The aim here is to find the strain along [001] under uniaxial stress at which HfPtSi (half-Heusler) has a minimum direct gap of 2.115 eV, within 0.007 eV. The calculations use PBE in VASP. We only have calculations at 0, +1, +2 and +3 %, so those are the settings to choose from.

The search begins at 0 %, with a result of 2.143 eV.

An extreme setting was tried first. The value there is too high. Only one direction is left open. Setting +1 % is run next. It yields 2.116 eV. That counts as a match for the target, and the search ends here after two runs.